The question is which of 12 crystals of space group P-6m2 has a mean nearest-neighbour distance of 2.444 Å, within 0.020 Å. The mean nearest-neighbour distance was calculated for one candidate at a time, with r2SCAN in VASP. The mean atomic mass of each candidate is already known and is listed below.

```
candidate   mean atomic mass (u)
TaCrMo2N4                   60.1
TaV2N3                      54.1
Ta3NbC4                     85.5
Mg2AlGaAu4                 116.6
Cd2Cu2AsP                   76.3
AlGaAg2O4                   47.1
W2Mo5N7                     67.5
ZrTaInC                     99.8
Zr3HfN4                     63.5
Y4SbAsS3                    72.1
Ba2Cu2CS                    74.3
CaZnO2                      34.4
```

For crystals of space group P-6m2, previous results indicate that the mean atomic mass and the mean nearest-neighbour distance tend to rise together: where the mean atomic mass is higher, the mean nearest-neighbour distance is mostly larger as well. This informs the order of candidates.

1. For the first candidate, W2Mo5N7, the mean nearest-neighbour distance comes out as 2.173 Å.
2. That is too low, so the next candidate should have a higher mean atomic mass: Ta3NbC4, at 85.5 u. It gave 2.143 Å.
3. For Ta3NbC4, the outcome departed from the target instead of approaching it, indicating that the mean atomic mass is only a rough guide. Since the result is below the target, I chose a crystal with a higher mean atomic mass, namely Mg2AlGaAu4 (116.6 u), which gave 2.700 Å.
4. A linear estimate from the last two points places the target near a mean atomic mass of 102.3 u. The closest remaining candidate is ZrTaInC, at 99.8 u, which yielded 2.444 Å.

That matches the target of 2.444 Å, so this crystal is the one looked for.